The question is at which strain along [001] under uniaxial stress the volume per atom of VPt (Pmma) comes to 13.876 Å³, within 0.020 Å³. It is settled by PBEsol calculations run in the unnamed plane-wave code. We can run at 0, +1.5, +3 and +4.5 %, nothing in between.

At 0 % the result is 13.785 Å³.

Stretching a crystal usually gives it more volume. With the current value too low, that points to +3 %, which gives 13.998 Å³.

The last two runs give a linear estimate of about +1.3 %. Nearest available: +1.5 %, with 13.888 Å³.

Close enough to 13.876 Å³, and the search stops here.